### CaO (rock salt): setting the band gap by shear strain between [110] and [001]

Search log for CaO (rock salt): which shear strain between [110] and [001] gives a band gap of 4.09 eV, with a tolerance of 0.01 eV? Each point is an r2SCAN calculation in the unnamed code. Of all possible settings, only 0, +1.8, +3.6 and +5.4 % can be used in a run.

The search starts at 0 %, which gives 4.20 eV. With the starting run at the edge of the range and its value too high, all remaining candidates lie on one side. Result for +3.6 %: 4.13 eV.

Drawing a straight line through the two latest results puts the target at about +5.7 %, so +5.4 % is used as the nearest available setting. Result: 4.09 eV. This meets the tolerance. Search finished.